Calculations with PBE, performed in Quantum ESPRESSO 7.5, are used to locate the biaxial strain in its plane at which MoS2 (single layer) has a minimum optical phonon frequency of 272 cm⁻¹, within 1 cm⁻¹. Within this study, a crystal can be computed at 0, +1.5, +3 and +4.5 % only.

At 0 %, the starting point, the calculation returns 277 cm⁻¹. Since the first run already used an extreme setting and its result came out too high, there was no choice about the direction of the next step. That step was +3 %, with a result of 266 cm⁻¹. A straight line through the previous two results meets the target at approximately +1.4 %. Running at the nearest available setting, +1.5 %, gives 272 cm⁻¹. That is close enough to the target of 272 cm⁻¹, so the search stops after three runs.